Which of 13 films with (11-20) faces has an electron affinity of 1.2 eV, within 0.1 eV? The electron affinity is calculated with HSE06 in VASP for one candidate at a time. Before these calculations, all structures were relaxed with r2SCAN.

For each candidate, the band gap is known from earlier calculations and is given below.

```json
[
  {"candidate": "MgO(11-20)", "crystal structure": "wurtzite", "film": "9.9 Å", "band gap (eV)": 4.649},
  {"candidate": "LaLuO3(11-20)", "crystal structure": "P3m1", "film": "7.5 Å", "band gap (eV)": 3.863},
  {"candidate": "MgCdAsCl(11-20)", "crystal structure": "P3m1", "film": "4.4 Å", "band gap (eV)": 2.139},
  {"candidate": "Al4Sb3As(11-20)", "crystal structure": "R3m", "film": "10.7 Å", "band gap (eV)": 1.194},
  {"candidate": "Al3SbAs2(11-20)", "crystal structure": "P3m1", "film": "4.1 Å", "band gap (eV)": 2.525},
  {"candidate": "GaInAs2(11-20)", "crystal structure": "R3m", "film": "8.3 Å", "band gap (eV)": 1.699},
  {"candidate": "In3P2N(11-20)", "crystal structure": "P3m1", "film": "5.9 Å", "band gap (eV)": 1.349},
  {"candidate": "In5Sb3As2(11-20)", "crystal structure": "R3m", "film": "4.5 Å", "band gap (eV)": 1.827},
  {"candidate": "B5Sb2AsP2(11-20)", "crystal structure": "R3m", "film": "6.9 Å", "band gap (eV)": 1.024},
  {"candidate": "LaCuO2(11-20)", "crystal structure": "R-3m", "film": "9.6 Å", "band gap (eV)": 3.252},
  {"candidate": "Al3Ga2Sb4P(11-20)", "crystal structure": "R3m", "film": "8.5 Å", "band gap (eV)": 1.392},
  {"candidate": "TiSiC2(11-20)", "crystal structure": "P3m1", "film": "8.1 Å", "band gap (eV)": 1.788},
  {"candidate": "SrGe2(11-20)", "crystal structure": "CdI2 type", "film": "4.1 Å", "band gap (eV)": 0.338}
]
```

Among films with (11-20) faces, a larger band gap mostly goes with a smaller value of electron affinity, according to earlier results. The search makes use of this. For GaInAs2(11-20), the first candidate, the calculation gives 3.6 eV. This result is too high, so the next candidate has a larger band gap: LaLuO3(11-20), with 3.863 eV. It gives 1.2 eV. With this result the search for a crystal matching 1.2 eV is complete.